Goal: a Debye temperature of 465.4 K, within 10.0 K, among 15 crystals of space group P-6. One candidate per run, calculated with MACE-MPA-0 in MACE 0.3.16.

The following table gives the mean atomic mass of every candidate, known in advance.

| candidate | mean atomic mass (u) |
|---|---|
| Pd6SiGeSn | 95.33 |
| Ti3Si3N8 | 24.28 |
| TaNb5C6 | 59.80 |
| Ti3Ni3SiGe2 | 54.78 |
| Zr6FeTeS | 84.76 |
| Co3Pd3Si2Ge | 69.43 |
| Y3Al3NiPd2 | 68.80 |
| Y3Al3Ni2Pd | 63.50 |
| TaNb5N6 | 60.79 |
| Hf3Co3Si2Ge | 93.45 |
| LaYBr3Cl3 | 71.73 |
| Nb3Co3Si2Ge | 64.92 |
| TaNbN2 | 75.47 |
| La2Br3Cl3 | 77.99 |
| Pt6SiGe2 | 149.31 |

Within crystals of space group P-6, candidates with a higher mean atomic mass have mostly shown a lower Debye temperature in earlier results, which directs the selection. First, TaNbN2 is calculated. Its Debye temperature is 439.7 K. Since the value is too low, the next candidate is Y3Al3NiPd2, whose mean atomic mass is lower (68.80 u). Result: 296.7 K. The result for Y3Al3NiPd2 moved away from the target, against the rule of thumb, so mean atomic mass is not all that counts. The search continues. Next, with a lower mean atomic mass: Ti3Si3N8 (24.28 u), giving 520.4 K. To lower the result, Ti3Ni3SiGe2 is tried, with a higher mean atomic mass of 54.78 u. It gives 463.6 K. This crystal is the match, found after four runs.